The task is to pick, from 11 crystals of space group Cm that contain sulfur, one with a band gap of 3.6 eV, allowing 0.1 eV either way. The band gap of each candidate is calculated with SCAN in VASP, one at a time. The structures themselves come from an earlier relaxation with r2SCAN, not from the method used for the properties. Here are the candidates with their mean atomic mass, which is known in advance.

```
candidate	mean atomic mass (u)
Mg2SeS	39.91
Cd4TeSe2S	95.91
Hg2SeS	128.05
Zn2SeS	60.45
Ge2Bi2Te4S	122.85
Cd2SeS	83.96
TiSn3Se4S4	70.68
Cd3Se2S	87.87
Hf4TeSe2S5	96.65
Ge3Sn2Se4S	80.33
Mg7Te5SeS	65.65
```

For crystals of space group Cm that contain sulfur, earlier results show that the mean atomic mass and the band gap mostly move in opposite directions, so that a higher mean atomic mass goes with a smaller band gap. We used this trend to pick the next candidate. The first candidate is Cd3Se2S, and its band gap comes out as 1.1 eV. We need to bring the value up, so the next crystal should have a lower mean atomic mass. We pick Zn2SeS (60.45 u) and get 2.1 eV. This is too low, so we next take a crystal with a lower mean atomic mass: Mg2SeS, whose mean atomic mass is 39.91 u. It gives 3.6 eV. That matches the target of 3.6 eV, and so this crystal is the one sought. The search took three runs in total.